Search over pressure for a set volume per atom in CuO (P6_3/mmc)

For CuO (P6_3/mmc), the question is which pressure gives a volume per atom of 12.42 Å³, to within 0.03 Å³. It is answered with PBE+D3(BJ) calculations in VASP. The choice of setting is confined to 0, 0.5, 1 and 2 GPa.

Starting at 0 GPa gives 12.60 Å³. 0.5 GPa is chosen next because the value is too high and pressure lowers the volume per atom. It gives 12.43 Å³. This is within the tolerance, so the search ends.